Search over strain along [1-100] under uniaxial stress for a target mean nearest-neighbour distance in SiGe2Pb (R3m)

Search log for SiGe2Pb (R3m): which strain along [1-100] under uniaxial stress gives a mean nearest-neighbour distance of 2.476 Å, with a tolerance of 0.001 Å? Each point is a PBEsol calculation in VASP. We can run at -3, -2, -1 and 0 %, with nothing in between.

At -3 %, the first calculation returns 2.467 Å. Current result is too low, and stretching a crystal usually moves its atoms apart. That points to -1 %, which comes out at 2.475 Å. The result at -1 %, 2.475 Å, lies within the tolerance, so the search stops here after two runs.